Ta2Al3Co (R-3m): adjusting the strain along [11-20] under uniaxial stress to reach a set volume per atom

For Ta2Al3Co (R-3m), we look for the strain along [11-20] under uniaxial stress at which the volume per atom comes to 14.48 Å³, allowing a deviation of 0.01 Å³. Each run uses r2SCAN in the unnamed plane-wave code. Calculations are available only at the following settings: -0.5, 0, +0.5 and +1 %.

We begin at 0 % and obtain 14.52 Å³.

So far the result is too high. We know that stretching a crystal usually gives it more volume. Following that, the next run uses -0.5 % and yields 14.49 Å³.

Since this result is within the tolerance of the target, no further run is needed.